The target is a band gap of 0.603 eV for InI (Cmcm), within 0.070 eV. To find the pressure that gives it, runs with mBJ in VASP 6.6.1 were made. With r2SCAN, the crystal structures had been relaxed prior to the calculations reported here. For this search, the permitted settings are 0, 1.5, 3 and 6 GPa and no others.

With the first setting, 0 GPa, the value is 1.527 eV. Because the opening run already used the outermost setting and came out too high, the search could move in one direction only. The next run used 3 GPa, with the result 0.833 eV. The last step went the right way but not far enough, so the next run is at 6 GPa, further on. It gives 0.464 eV. Neither 3 GPa nor 6 GPa comes within the tolerance, although their results enclose 0.603 eV and no setting lies between them. Of the two, 6 GPa is closer, with 0.464 eV. Interpolating linearly gives about 4.9 GPa as the point where 0.603 eV would be reached.